MgZnO2 (I4_1/amd): thickness of a film with (001) faces needed for a given band gap

At which thickness of a film with (001) faces does the band gap of MgZnO2 (I4_1/amd) reach 3.68 eV, within 0.01 eV? PBE0@PBE calculations in GPAW answer this. The geometries were relaxed with PBEsol prior to these calculations. The entries for this crystal cover 4.3, 6.4, 8.5 and 10.6 Å and no other settings.

The first run, at 10.6 Å, gives 3.88 eV. Because the first run, at the end of the range, gave too high a value, all remaining candidates lie on one side. The next is 6.4 Å, with a result of 3.76 eV.

Continuing in the same direction, the run at 4.3 Å gives 3.68 eV. This value is close enough to 3.68 eV, so no further runs are needed. Total: three runs.

The table that follows lists each run described above, in order.

```
thickness (Å)  band gap (eV)
10.6                    3.88
6.4                     3.76
4.3                     3.68
```